Target: formation energy of −1.39 eV/atom ± 0.04 eV/atom among 8 crystals that contain silicon. Candidates are calculated one by one with r2SCAN in VASP.

The table lists the mean nearest-neighbour distance of each candidate, taken from earlier calculations.

| candidate | structure | mean nearest-neighbour distance (Å) |
|---|---|---|
| CoPtSi2 | Pmc2_1 | 2.29 |
| HfSi2SnO8 | I-4 | 1.73 |
| Cu2HgSiTe4 | Pmn2_1 | 2.59 |
| Be2SiGeAs3P | P1 | 2.24 |
| Ni3Pd2IrSi3 | Amm2 | 2.32 |
| Zr3Si3N8 | C2 | 1.80 |
| TaSiAs | P4/nmm | 2.61 |
| ZrTiNb2Si8 | C222 | 2.56 |

Earlier results for crystals that contain silicon show that those with a larger mean nearest-neighbour distance mostly have a higher formation energy. This guides the choice of the next candidate.

ZrTiNb2Si8 is calculated first and gives −0.52 eV/atom.

Above target. Next is Be2SiGeAs3P, with a smaller mean nearest-neighbour distance of 2.24 Å: −0.30 eV/atom.

The rule of thumb fails for Be2SiGeAs3P: its result moved away from the target. So mean nearest-neighbour distance is not the only factor. The search goes on. To bring the value down, Zr3Si3N8 is chosen for its smaller mean nearest-neighbour distance (1.80 Å). Result: −1.38 eV/atom.

This crystal meets the target within the tolerance. The search stops here.